Matching a required formation energy within crystals of space group P6_3mc that contain phosphorus

A formation energy of -0.3462 eV/atom, to within 0.0300 eV/atom, is sought among 9 crystals of space group P6_3mc that contain phosphorus. One candidate at a time is calculated with PBE+D3(BJ) in VASP. The volume per atom of each candidate is known from earlier calculations and is listed in the following table.

| candidate | volume per atom (Å³) |
|---|---|
| AlGaBP3 | 15.7 |
| MoPI | 19.9 |
| TaPC2 | 11.6 |
| VPC2 | 10.3 |
| NaCdP | 24.3 |
| MoPBr | 18.3 |
| WPI | 20.0 |
| NbPC2 | 11.4 |
| NaSnP | 24.6 |

The choice is guided by earlier results for crystals of space group P6_3mc that contain phosphorus, in which the formation energy is mostly lower where the volume per atom is larger.

A first calculation is made for WPI, giving 0.0131 eV/atom.

The value exceeds the target. Next, NaSnP is chosen for its larger volume per atom (24.6 Å³), and -0.3355 eV/atom is obtained.

The target, -0.3462 eV/atom, is met by this crystal, which is therefore the one sought.